# Which biaxial strain in the (001) plane brings CuAg5Sn2 (Pmm2) to the wanted density?

At which biaxial strain in the (001) plane does the density of CuAg5Sn2 (Pmm2) come to 9.98 g/cm³, within 0.02 g/cm³? We run PBEsol calculations in VASP 6.6.1 to find out. At present the workflow accepts just the settings -3, -1.5, 0, +1.5 and +3 %.

At -1.5 %, the first calculation yields 10.06 g/cm³. The current value is too high, and stretching a crystal usually lowers its density. The next run therefore uses +1.5 % and returns 9.84 g/cm³.

Drawing a straight line through the last two results, we expect the target at about -0.4 %. The closest setting we can use is 0 %, which gives 9.97 g/cm³. That meets the tolerance, and the search for 9.98 g/cm³ ends here.